For BN (P6_3/mmc), the biaxial strain in the (0001) plane giving a minimum direct gap of 3.39 eV, with a tolerance of 0.01 eV, was searched for. The calculations were carried out at the LDA level using Quantum ESPRESSO. Only the settings -0.5, 0, +0.5 and +1 % can be used for the runs.

The first run, at 0 %, gave 3.47 eV.
With the value above the target and only one run available, a second point was required. At −0.5 %, 3.50 eV was obtained.
The last two results, joined by a straight line, place the target at about +1.33 %. At +1 %, the nearest setting available, 3.39 eV was obtained.
The tolerance is met, and the search is concluded with three runs in total.

The following table lists every run in the sequence in which it was carried out.

```json
[
  {"strain (%)": 0, "minimum direct gap (eV)": 3.47},
  {"strain (%)": -0.5, "minimum direct gap (eV)": 3.50},
  {"strain (%)": 1, "minimum direct gap (eV)": 3.39}
]
```